Target: density of AgMo (P4/mmm) at 10.761 g/cm³ ± 0.020 g/cm³. Variable: biaxial strain in the (001) plane. Method LDA, program VASP. Runs are available only at -1.2, 0, +1.2 and +2.4 %.

First run at 0 % gives 11.006 g/cm³. Value so far is too high. Since stretching a crystal usually lowers its density, the next setting is +2.4 %, which gives 10.761 g/cm³. That meets the tolerance. No further runs needed.